**A screen of crystals that contain molybdenum for a given shear modulus**

The task is to find a crystal with a shear modulus of 149.5 GPa, within 4.0 GPa. There are 11 crystals that contain molybdenum to choose from. We calculate them one by one with PET-OMAD-S in UPET.

Earlier calculations give the formation energy of each candidate. The table below lists them.

```
candidate,structure,formation energy (eV/atom)
MoP,WC type,-0.76
TiMoC2,P4/mmm,-0.49
Ti2MoN3,P-3m1,-1.41
W3Mo2Si10,C2/m,-0.51
Ti3MoSi2Ge2,Pmm2,-0.46
AlRh2Mo,P4/mmm,-0.61
Nb3Mo,Fm-3m,-0.05
TaW3Mo2B2P2,Pm,-0.36
Hf4Mo2CN5,P-3m1,-1.19
TaV4Mo,F-43m,-0.06
TiVMoC2,R3m,-0.55
```

We choose the next candidate with a rule from earlier results. For crystals that contain molybdenum, the shear modulus is mostly lower when the formation energy is higher. The search begins with W3Mo2Si10, which gives 164.2 GPa. The result is too high. A crystal with a higher formation energy should help. We choose TaW3Mo2B2P2, at -0.36 eV/atom, and get 96.2 GPa. The straight line through the last two results reaches the target at a formation energy of about -0.48 eV/atom, and TiMoC2 (-0.49 eV/atom) is closest among those left. It gives 152.2 GPa. So this is the crystal we were looking for.